We search 16 single layers for an in-plane Young's modulus of 19.2 N/m, allowing a tolerance of 4.0 N/m. Each candidate is treated individually with UPET at the PET-OMAD-S level.

The following table gives the mean nearest-neighbour distance of the candidates, taken from previous calculations.

| candidate | mean nearest-neighbour distance (Å) |
|---|---|
| Ga6Te2Se3S | 2.4440 |
| Ga2TeSe2 | 2.6080 |
| ReMoTe4 | 2.6851 |
| WMoTe3S | 2.5700 |
| Ta2SiTe2 | 2.6345 |
| Ti3SeS5 | 2.4037 |
| WMo2Te3S3 | 2.5049 |
| Si5C3 | 1.8535 |
| GeTe | 2.7099 |
| NbWS4 | 2.4142 |
| GeI2 | 2.9755 |
| WMoS4 | 2.3929 |
| HfIN | 2.4302 |
| WO2 | 2.0347 |
| ScSbTe2Se | 2.8730 |
| ReTeSe | 2.5777 |

Among single layers, previous calculations indicate that a larger mean nearest-neighbour distance generally accompanies a lower in-plane Young's modulus, and the selection is made accordingly. We begin with NbWS4, for which the in-plane Young's modulus comes out as 93.3 N/m. The result being too high, the search proceeds to ScSbTe2Se, whose mean nearest-neighbour distance of 2.8730 Å is larger. It returns 52.8 N/m. The value lies above the target. The next candidate, GeI2, has a larger mean nearest-neighbour distance of 2.9755 Å and gives 20.0 N/m. With this result, the desired crystal has been found after three runs in total.